## Search over pressure for the target lattice parameter a of ZnCdSeS (Pmm2)

The goal is the pressure that brings the lattice parameter a of ZnCdSeS (Pmm2) to 3.9923 Å, with a tolerance of 0.0020 Å. The runs use PBEsol in VASP. For this question, the workflow performs runs at 0, 0.5, 1 and 1.5 GPa and at no intermediate setting.

A first run at 0 GPa returns 4.0028 Å. The value so far is too high. Since pressure usually shortens the lattice parameters, the search moves to 1 GPa, which gives 3.9806 Å.

A straight line through the two latest results meets the target near 0.47 GPa, so the next run uses 0.5 GPa and returns 3.9915 Å. After three runs, the setting 0.5 GPa gives 3.9915 Å and so meets the target.